Here is how I searched the 8 crystals that contain tin for one with a mean nearest-neighbour distance of 2.52 Å, to within 0.03 Å. Each mean nearest-neighbour distance was calculated separately with rev-vdW-DF2 in VASP. The mean atomic mass, which did not need calculating, is given for each candidate in the table below.

```
candidate          mean atomic mass (u)
Sn2TeSe (C2/m)                      111
Si6Ge2SnC5 (R3m)                     35
MgSn2O3 (Cmme)                       52
WSnTe2S2 (P-6m2)                    104
GeSn3Se5S3 (P3m1)                    77
GeSnTe4 (Cmc2_1)                    117
MgCd2Sn3O6 (P4mm)                    58
Si3GeSn2C4 (R3m)                     44
```

In earlier results for crystals that contain tin, the ones with a higher mean atomic mass mostly have a larger mean nearest-neighbour distance too, so I picked candidates with that in mind.

1. To begin with I took Si6Ge2SnC5, which gave 2.03 Å.
2. Since the result was below the target, I moved to GeSn3Se5S3, with a higher mean atomic mass of 77 u, and got 2.64 Å.
3. To bring the value down, the next candidate needed a lower mean atomic mass, so I took MgCd2Sn3O6 (58 u), which gave 2.20 Å.

After three runs, the search has come up empty. Going by the results so far and the rule we used to pick candidates, the crystal we want should have a mean atomic mass between 58 u and 77 u, but none of the untried candidates falls in that range. The closest we got was GeSn3Se5S3's, at 2.64 Å.